Biaxial strain in the (001) plane needed to reach a target strain normal to the plane for Zr2HfTiO8 (Immm)

Sought here is the biaxial strain in the (001) plane that gives Zr2HfTiO8 (Immm) a strain normal to the plane of -0.295 % within 0.050 %. The values come from PET-MAD-S 1.6+D3(BJ) in UPET. At settings other than -1.6, -0.8, +0.8 and +1.6 %, no runs can be done.

A first calculation at -1.6 % returns 0.546 %. Next is +0.8 %, chosen because a crystal that is stretched in a plane usually gets thinner across it and the value so far is too high. It gives -0.263 %. The target of -0.295 % is met within the tolerance, and the search is complete after two runs.